To find the biaxial strain in the (100) plane at which the mean nearest-neighbour distance of Ni4SiGe3 (Pm) comes to 2.3514 Å (within 0.0005 Å), I ran PET-OMat-S calculations in UPET 0.3.1. The available runs are at 0, +1, +2 and +3 %, and computing at any other setting was not possible.

Starting at +2 %, the result is 2.3472 Å. So far the result is too low, and stretching a crystal usually moves its atoms apart. That points to +3 %, and running it gave 2.3513 Å. That is within tolerance of the target, so the search stops here.